For BN (wurtzite), we look for the biaxial strain in the (10-10) plane that brings the density to 3.39 g/cm³, allowing a deviation of 0.01 g/cm³, and we do so by running PBE calculations in VASP. Here the choice is limited: a run can be performed at -1, 0, +1 and +2 %, and at no other setting.

The first run, at 0 %, gives 3.45 g/cm³.

We know that stretching a crystal usually lowers its density. With the current value too high, this points us toward +1 %, and the run there gives 3.39 g/cm³.

That falls within the tolerance, so no further runs are needed, and the search is complete after two runs.